## Which of the crystals of three elements has the wanted band gap

We search 10 crystals of three elements for a band gap of 2.407 eV, within 0.200 eV. Candidates are calculated one by one with PBEsol in ABINIT.

Earlier calculations give the formation energy of each candidate:

```
candidate  structure  formation energy (eV/atom)
LiNbF6           R-3                      −3.155
SiGe2Sn        P-4m2                       0.065
ScTaO4          P2/c                      −3.288
Bi4Te3Se3         C2                      −0.184
BaTiO3          Amm2                      −3.219
Pt2WSi3       Pmc2_1                      −0.616
Mg4TeO7        F-43m                      −2.014
ZrTiSi4         Amm2                      −0.703
TaAlO4        I4_1md                      −2.987
LaLuO3        P2_1/m                      −3.495
```

In crystals of three elements, a higher formation energy tends to come with a smaller band gap. Earlier results show this, and it steers the next pick.

The first calculation, for LiNbF6, gives a band gap of 5.469 eV. The value is too high. Next comes ZrTiSi4, whose formation energy is higher, at −0.703 eV/atom. It gives 0.000 eV. The last two results, joined by a straight line, point to a formation energy of about −1.782 eV/atom. Nearest among the remaining crystals is Mg4TeO7, with −2.014 eV/atom. Its result is 0.730 eV. This lies below the target. We move to a lower formation energy and pick TaAlO4 (−2.987 eV/atom). It gives 2.673 eV. After four runs, no crystal reached the target of 2.407 eV. The results and the search rule point to a formation energy between −2.987 eV/atom and −2.014 eV/atom. None of the untried candidates falls there. The closest was TaAlO4, with 2.673 eV.